The task here is to pick out, from 15 crystals that contain nickel, one with a product of resistivity and mean free path of 4.9 ×10⁻¹⁶ Ω m² to within 0.4 ×10⁻¹⁶ Ω m². The product of resistivity and mean free path is calculated one crystal after another, using PBEsol in VASP.

From earlier calculations, the volume per atom of each candidate is already known:

| candidate | structure | volume per atom (Å³) |
|---|---|---|
| NiPdSn2 | P-3m1 | 18.224 |
| NiPt | R-3m | 12.997 |
| YNi2P2 | I4/mmm | 13.642 |
| Co2NiAg | Pmm2 | 12.038 |
| NiIr3 | Cu3Au type | 13.356 |
| NiCuSn2 | P-3m1 | 17.464 |
| Sr2NiCuSb2 | P-6m2 | 24.994 |
| FeNi | Pmmn | 10.793 |
| CoNiPt | P3m1 | 12.282 |
| CaNi2Ge2 | I4/mmm | 16.105 |
| ScAl3Ni2 | P-3m1 | 14.262 |
| CoNiCuMo | I-4m2 | 11.623 |
| MnCoNiPd | P4mm | 12.258 |
| NiCu5 | P-6m2 | 11.164 |
| FeCo2Ni | P3m1 | 10.533 |

Among crystals that contain nickel, a larger volume per atom has mostly gone with a larger product of resistivity and mean free path in earlier results, so the search uses that as a guide.

I started with NiPdSn2, which gives a product of resistivity and mean free path of 9.2 ×10⁻¹⁶ Ω m². That's too high, so next is a crystal with a smaller volume per atom: CaNi2Ge2, at 16.105 Å³. It gives 9.6 ×10⁻¹⁶ Ω m². Against the rule of thumb, CaNi2Ge2 moved away from the target. Volume per atom is a guide, not the whole story. Since the value was too high, the next candidate had a smaller volume per atom. This was NiPt, with a volume per atom of 12.997 Å³, and it gave 4.9 ×10⁻¹⁶ Ω m². That is the one. Finished after three runs.